Target: a maximum zone-centre phonon frequency without LO shift of 326 cm⁻¹ ± 2 cm⁻¹ for Li3LaBi2 (P-3m1). Parameter varied: biaxial strain in the (0001) plane. Method: PET-OMat-S, UPET 0.3.1. The available settings are limited to -2, -1, 0, +1 and +2 %, and each run uses one of these.

Starting at 0 %, the calculation yields 338 cm⁻¹. This is too high. As the direction is not yet known, a second run is made at -2 %, giving 362 cm⁻¹. A straight line through the last two runs reaches the target at about +1.0 %. The nearest available setting is +1 %, which gives 327 cm⁻¹. That lies within the tolerance, and no further runs are needed.